Worked example: the strain along [110] under uniaxial stress at which KLi2AuO2 (I4mm) reaches a given volume per atom

We wish to know the strain along [110] under uniaxial stress at which the volume per atom of KLi2AuO2 (I4mm) comes to 15.23 Å³, give or take 0.01 Å³. Calculations with SevenNet-0, carried out in SevenNet 0.13.0, will settle the question. Only the settings 0, +0.5, +1 and +1.5 % can be computed. Intermediate values are not available.

A first calculation at +1.5 % yields 15.33 Å³. It is known that stretching a crystal usually gives it more volume. With the present result too high, that points us towards +1 %, and the calculation there gives 15.28 Å³.

A straight line through the last two runs reaches the target at about +0.50 %. The nearest available setting is +0.5 %, which gives 15.23 Å³. That result is close enough to the target of 15.23 Å³, and the search ends after three runs.

All of the calculations discussed so far are summarised below, in the order in which they were made.

| strain (%) | volume per atom (Å³) |
|---|---|
| 1.5 | 15.33 |
| 1 | 15.28 |
| 0.5 | 15.23 |